### A worked search: formation energy across crystals of space group P3 that contain sulfur

Which of 10 crystals of space group P3 that contain sulfur has a formation energy of -0.361 eV/atom, to within 0.050 eV/atom? We calculate the formation energy for one candidate at a time, using PBEsol in VASP.

The table below lists the volume per atom of each candidate, taken from earlier calculations.

| candidate | volume per atom (Å³) |
|---|---|
| Mg6TeSeS4 | 24.64 |
| Na3S2O | 19.05 |
| MgZnCdHgS4 | 22.95 |
| Cr3Ag2TeSeS5 | 16.97 |
| Ni3SeS | 13.69 |
| Y6AlGaCd2S14 | 20.45 |
| Na6S5O | 21.42 |
| La6Ag2SiGeS14 | 22.22 |
| Na6SO5 | 13.93 |
| Cr3Ag2TeSe4S2 | 18.19 |

A helpful pattern from earlier results on crystals of space group P3 that contain sulfur is that a larger volume per atom usually comes with a lower formation energy. We follow it when choosing. First, Na6S5O: the calculation gives -0.892 eV/atom. We are below the target, so we go to Cr3Ag2TeSeS5, whose volume per atom is smaller at 16.97 Å³. This gives -0.474 eV/atom. The result is below the target, so the next candidate should have a smaller volume per atom. We choose Na6SO5, with 13.93 Å³, and get -1.069 eV/atom. For Na6SO5, the result moved away from the target, not towards it. The volume per atom clearly does not tell the whole story, so the search goes on. Since the value is too low, we look for a smaller volume per atom. Ni3SeS has 13.69 Å³, and its result is -0.381 eV/atom. That falls within the tolerance, so the search among the crystals is complete.